## Finding the strain along [001] under uniaxial stress that gives SnPb6Se7 (I4/mmm) a chosen volume per atom

The question for SnPb6Se7 (I4/mmm) is at which strain along [001] under uniaxial stress its volume per atom reaches 30.26 Å³, within 0.05 Å³. We answer it with PBE calculations in the unnamed plane-wave code. Runs exist for -2, -1, 0, +1 and +2 % and for no other settings, so the question has to be answered on this grid.

Our first run is at 0 %. It gives 29.75 Å³.
As stretching a crystal usually gives it more volume, and the present value is too low, the search moves towards +2 %. With this setting we obtain 30.23 Å³.
Since this lies within the tolerance, no further runs are needed. In total the search took two runs.